We looked for a defect formation energy of 7.78 eV, within 0.10 eV, among 16 scandium vacancies. One candidate at a time was calculated with PBEsol in VASP.

Earlier calculations provide the outward shift of the neighbours for every candidate. These values are given in the following table.

| candidate | crystal structure | defect | mean outward shift of neighbours (Å) |
|---|---|---|---|
| YScInN3 | I4mm | Sc vacancy, cell of 29 atoms | 0.2 |
| Y2Sc5N7 | R-3m | Sc vacancy (site 3 of 3), cell of 41 atoms | 0.2 |
| YSc3InN5 | Imm2 | Sc vacancy (site 2 of 3), cell of 29 atoms | 0.2 |
| Sc4In3N7 | R3m | Sc vacancy (site 3 of 4), cell of 41 atoms | 0.2 |
| YSc5N6 | P-3m1 | Sc vacancy (site 2 of 3), cell of 35 atoms | 0.2 |
| ScTaC2 | Pmmn | Sc vacancy, cell of 31 atoms | 0.0 |
| YSc2Al2N5 | R3m | Sc vacancy (site 2 of 2), cell of 39 atoms | 0.1 |
| ScNi2 | cubic Laves | Sc vacancy, cell of 23 atoms | −0.1 |
| YSc2In3N6 | P3m1 | Sc vacancy (site 1 of 2), cell of 35 atoms | 0.2 |
| ScBiTeO2 | Fmm2 | Sc vacancy, −2% biaxial strain in the (110) plane, cell of 24 atoms | 0.2 |
| CuScO2 | R-3m | Sc vacancy, cell of 27 atoms | 0.3 |
| ScAlN2 | Cm | Sc vacancy (site 3 of 3), cell of 35 atoms | 0.1 |
| YSc2AlN4 | R3m | Sc vacancy (site 2 of 2), cell of 31 atoms | 0.1 |
| Sc5Al3N8 | Cmm2 | Sc vacancy (site 3 of 4), cell of 31 atoms | 0.1 |
| Sc3GaInN5 | Cm | Sc vacancy (site 3 of 3), cell of 29 atoms | 0.1 |
| Sc3Al2N5 | C2/m | Sc vacancy (site 1 of 2), cell of 29 atoms | 0.1 |

The search is guided by a trend seen in earlier results for scandium vacancies. In these, a larger outward shift of the neighbours is mostly accompanied by a higher defect formation energy.

For the first candidate, the Sc vacancy in CuScO2, the defect formation energy came out as 10.61 eV.

Since the value was above the target, we chose a crystal with a smaller outward shift of the neighbours. The choice was the Sc vacancy in YScInN3, at 0.2 Å, which gave 8.92 eV.

The value was too high. The next candidate, the Sc vacancy in YSc2Al2N5, has a smaller outward shift of the neighbours of 0.1 Å, and it gave 9.44 eV.

The Sc vacancy in YSc2Al2N5 did not follow the rule of thumb, since its result lay further from the target. The outward shift of the neighbours is thus only a partial guide. To lower the result, the next candidate needed a smaller outward shift of the neighbours. The Sc vacancy in ScTaC2, with 0.0 Å, gave 7.84 eV.

It is therefore the crystal that was looked for. The search required four runs.